At which biaxial strain in the (0001) plane does the band gap of Li3P (P6_3/mmc) come to 1.592 eV, within a tolerance of 0.006 eV? To answer this, a series of G0W0@PBEsol calculations was run in VASP 6.6.1. The crystal structures used in these calculations had previously been relaxed with PBEsol. Calculations are available only at 0, +1, +2 and +3 %, so the answer can be given only in terms of these settings.

The search begins at 0 %, where the calculation yields 1.474 eV. With the first run at one end of the range producing a value that was too low, only settings lying on one side were left to examine. Of these, +2 % came next, and the result was 1.560 eV.

A linear estimate from the two latest runs gives about +2.7 % for the target, and the nearest available setting, +3 %, produces 1.596 eV. No further calculation is required, as this result already lies within the tolerance.